## Searching crystals of space group Cmcm for a crystal with the band gap on the k-point mesh I need

The search covers 10 crystals of space group Cmcm, looking for a band gap on the k-point mesh of 4.26 eV within 0.20 eV, and each candidate is calculated individually with PBE+U in VASP. A gap below 0.1 eV counts as zero. For each candidate, the formation energy is known from previous calculations and is shown below.

| candidate | formation energy (eV/atom) |
|---|---|
| EuGa10Ru2 | -0.309 |
| SrMn2Ru2O9 | -1.838 |
| CsHfFeF7 | -3.532 |
| HfMnInF7 | -3.394 |
| Ca3Ti2VO9 | -3.275 |
| Al4NiO7 | -3.009 |
| EuHfTlF7 | -3.785 |
| RbZrMnF7 | -3.622 |
| K3FeCuO4 | -1.492 |
| RbMgCrF7 | -3.087 |

In earlier results for crystals of space group Cmcm, those with a higher formation energy have mostly had a smaller band gap on the k-point mesh, and this guides the choice here.

Al4NiO7 was calculated first and gives a band gap on the k-point mesh of 3.55 eV. Being too low, this calls for a candidate with a formation energy that is lower. HfMnInF7, at -3.394 eV/atom, gives 4.19 eV. This crystal fits the requirement, so no further candidates need to be checked.